Working out the biaxial strain in the (111) plane needed for a given density in CdSe (zinc blende)

The question was at which biaxial strain in the (111) plane the density of CdSe (zinc blende) would reach 5.48 g/cm³, within 0.01 g/cm³, and we answered it with PBEsol calculations in VASP 6.6.1. Only the settings 0, +0.8, +1.6 and +2.4 % are admissible for the calculations.

We started at 0 % and got 5.63 g/cm³. Since stretching a crystal usually lowers its density, and our value was too high, we went to +0.8 % next. It came out at 5.58 g/cm³. Going by a straight line through the two latest results, the target sat at roughly +2.40 %. The closest setting on offer was +2.4 %, which came out at 5.48 g/cm³. This result was close enough to the target of 5.48 g/cm³, and the search ended after three runs.